This section reports on a search among 8 crystals with the rutile structure for one with a density of 9.60 g/cm³, with a tolerance of 0.30 g/cm³. Each candidate is calculated in turn with TM in VASP. Each candidate's mean atomic mass, known beforehand, is given in the following table.

| candidate | mean atomic mass (u) |
|---|---|
| IrSe2 | 116.7 |
| IrO2 | 74.7 |
| MgF2 | 20.8 |
| TiO2 | 26.6 |
| HfO2 | 70.2 |
| SnO2 | 50.2 |
| WO2 | 71.9 |
| IrS2 | 85.4 |

For crystals with the rutile structure, a higher mean atomic mass has mostly been accompanied by a higher density in earlier results. This relation is used to direct the search. The first candidate is SnO2, whose density comes out as 6.78 g/cm³. The result lies below the target. Accordingly, IrO2 was selected, whose mean atomic mass of 74.7 u is higher. Its calculation yielded 11.50 g/cm³. Joining the last two results by a straight line gives a mean atomic mass of about 64.8 u for the target. Among those left, HfO2 (70.2 u) is nearest, and its result was 9.35 g/cm³. This crystal meets the requirement, and the search is accordingly closed.